My goal was a longitudinal speed of sound of 4.55 km/s for Li3Sb (Fm-3m), within 0.01 km/s, by adjusting the strain along [111] under uniaxial stress. I did the calculations in Quantum ESPRESSO 7.5 at the PBEsol level. Runs are possible only at -2.25, -1.5, -0.75 and 0 %.

I started at 0 % and got 4.52 km/s. The value from my first run was too low, and that run had used the last setting available in that direction. That left one side only, so I tried -1.5 % and got 4.59 km/s.

A linear estimate from the two latest runs gives about -0.64 %. The nearest available setting is -0.75 %, and there the result was 4.55 km/s. This meets the target of 4.55 km/s within the tolerance, and I ended the search after three runs.